# Target volume per atom for Si7C (P3m1): search over pressure

Calculations with PBEsol in Quantum ESPRESSO 7.5 are used to determine the pressure at which the volume per atom of Si7C (P3m1) equals 17.46 Å³, within 0.05 Å³. Runs can be performed at 0, 1.5, 3 and 6 GPa, and at no other setting.

The first run, at 6 GPa, gives 16.50 Å³. It is known that pressure lowers the volume per atom. As the value was too low, the search moved to 3 GPa, and the result was 16.93 Å³.

A straight line through the last two runs reaches the target at about -0.7 GPa. The nearest available setting is 0 GPa, which gives 17.43 Å³. The run at 0 GPa gives 17.43 Å³, which meets the target of 17.46 Å³. The search took three runs.